Using VASP with r2SCAN, we searched for the thickness of a film with (110) faces that brought the surface energy of AuW (CsCl type) to -0.12 J/m², within a tolerance of 0.10 J/m². Only the settings 4.5, 9, 13.6 and 18.1 Å were available for the calculations.

At 18.1 Å, the initial run resulted in -0.71 J/m². With the first result too low at an end of the available range, all remaining candidates lay on a single side. 9 Å was tried next and gave 0.58 J/m². The results at 9 Å and 18.1 Å bracketed the target. A run at 13.6 Å, within this interval, gave -0.06 J/m². The result was accordingly accepted as matching the target of -0.12 J/m², and the search was stopped.